**The minimum direct gap of SiGe2 (C2/m) as a function of biaxial strain in the (001) plane**

Calculations with PBEsol, performed in GPAW 26.7.0, are used to determine the biaxial strain in the (001) plane at which the minimum direct gap of SiGe2 (C2/m) equals 0.909 eV to within 0.010 eV. Within this study, a crystal can be evaluated at -0.5, 0, +0.5 and +1 % only.

The initial setting is 0 %. This gives 0.985 eV.

The result lies above the target. To establish which way to proceed, the calculation is repeated at +0.5 %, with the result 0.911 eV.

This value satisfies the tolerance, and the search therefore ends.